We search 9 crystals of space group Pmm2 for a minimum direct gap of 1.59 eV, within 0.10 eV. One candidate is calculated at a time, with LDA in CP2K. The structures used here come from an earlier relaxation with PBE.

For all candidates, the mean atomic mass is known in advance:

| candidate | mean atomic mass (u) |
|---|---|
| Si11Ge | 31.8 |
| YSc6InN8 | 36.6 |
| KLaZr2O6 | 45.6 |
| KScZr2O6 | 36.2 |
| Si11Sn | 35.6 |
| TiSnPb2O6 | 67.7 |
| KZr2BiO6 | 52.7 |
| Al3Ga3AsP5 | 43.3 |
| Sc2GaInN4 | 41.3 |

The choice follows a trend seen in earlier results for crystals of space group Pmm2. When the mean atomic mass is higher, the minimum direct gap is mostly larger too. Candidate 1 is TiSnPb2O6, with a result of 1.72 eV. Too high. We pick a candidate with a lower mean atomic mass, KLaZr2O6 (45.6 u). The result is 3.49 eV. Against the rule of thumb, KLaZr2O6 moved away from the target. Other factors than mean atomic mass matter too. We go on. We are above the target. We therefore move to a lower mean atomic mass. The candidate Si11Sn has 35.6 u and gives 0.32 eV. The last two results give a linear estimate: a mean atomic mass of about 39.6 u. Of the candidates left, Sc2GaInN4 is closest, at 41.3 u. It gives 1.58 eV. This crystal meets the target of 1.59 eV. The search ends here.